Locating the target quasiparticle mass enhancement in a screen of crystals that contain selenium

This report tracks a search among 14 crystals that contain selenium for a quasiparticle mass enhancement of 1.414 within 0.030, using PBEsol+DMFT in w2dynamics 1.1.5 on the bands of Quantum ESPRESSO 7.5, one candidate per run. All calculations use structures relaxed with r2SCAN+rVV10. DMFT describes the paramagnet at 600 K.

Earlier calculations have already provided the maximum lasting d-shell moment of every candidate:

```
candidate    structure  max. lasting moment of a d shell (μB)
Ti2TeSe2S         P3m1                                    0.1
NiSe2             Pbca                                    0.2
TiPt2Te3Se3       P3m1                                    0.2
NiSe2        CdI2 type                                    0.1
NiSe2             Pa-3                                    0.2
ZrVSe4            P2/m                                    1.1
V2TeSe2S          P3m1                                    0.8
VMnSn2Se8          P-1                                    3.3
VSnSe4            C2/m                                    1.0
RuSe4             C2/m                                    0.0
TiMoSe2S2         P3m1                                    0.1
NbSnSe2S2        P-3m1                                    0.2
NiSe2         P6_3/mmc                                    0.1
TiNbSe2S2        P-3m1                                    0.2
```

The choice is guided by earlier results for crystals that contain selenium: there, a larger maximum lasting d-shell moment mostly means a larger quasiparticle mass enhancement.

TiMoSe2S2 comes first and gives 1.093.

This is too low, so next is a crystal with a larger maximum lasting d-shell moment: VSnSe4, with 1.0 μB. It gives 1.734.

The last two results, joined by a straight line, point to a maximum lasting d-shell moment near 0.6 μB. Among those left, V2TeSe2S at 0.8 μB is closest, and it gives 1.795.

The result for V2TeSe2S runs against the rule of thumb, showing that maximum lasting d-shell moment is not the only factor. We continue. Since the value is too high, we pick NiSe2 (Pbca), whose maximum lasting d-shell moment is smaller at 0.2 μB. The result is 1.433.

This crystal is therefore the one looked for. Search complete after four runs.